Among 13 crystals of space group P2_1/c, a crystal with a volume per atom of 12.2 Å³, within 0.6 Å³, is sought. Each candidate is calculated in turn with MACE-MPA-0+D3(BJ) using MACE.

Each candidate is listed below with its mean atomic mass, which is already known.

```
candidate,mean atomic mass (u)
ZrSiO4,30.55
Sn5O6,62.69
NaNbCl6,41.07
ZrGeO4,37.98
TaNO,70.32
As2O3,39.57
ZrHfO4,55.62
CaBeO4,18.85
Y2MgZrO6,38.93
YTaO4,55.64
AuCl3,75.83
SbAsO3,48.94
Sr2TaBiO6,66.12
```

As a guide, earlier data on crystals of space group P2_1/c show that the volume per atom is mostly larger for those whose mean atomic mass is higher. Candidate 1 is ZrSiO4, and the result is 10.2 Å³. The result is too low. The next candidate, ZrGeO4, has a higher mean atomic mass (37.98 u) and gives 11.2 Å³. A linear estimate based on the last two results points to a mean atomic mass of about 45.41 u, and SbAsO3, the nearest remaining candidate at 48.94 u, yields 16.5 Å³. From a straight line through the last two results, the target corresponds to a mean atomic mass of about 40.05 u. The nearest candidate left is As2O3, with 39.57 u. It gives 16.5 Å³. The result is too high. The next candidate, Y2MgZrO6, has a lower mean atomic mass (38.93 u) and gives 12.3 Å³. The result agrees with the target of 12.2 Å³ within the tolerance. The search ends with this crystal.